The biaxial strain in the (001) plane at which CaS (rock salt) reaches a target band gap

For CaS (rock salt), we search for the biaxial strain in the (001) plane that gives a band gap of 2.50 eV within 0.01 eV. The calculations use PBE+D3 in CP2K 2026.2. Calculations are possible at -1.5, -0.75, 0, +0.75 and +1.5 % and at no intermediate or further settings.

The search begins at +0.75 %, where the result is 2.59 eV.

The result exceeds the target, but one run alone does not indicate the direction. A second run at 0 % gives 2.57 eV.

We move further in the same direction, to -0.75 %, since the last step falls short. This yields 2.54 eV.

From a linear estimate through the last two runs, the target lies at about -1.75 %. The closest setting we can use is -1.5 %, which gives 2.51 eV.

The value falls within the tolerance, and the search concludes here.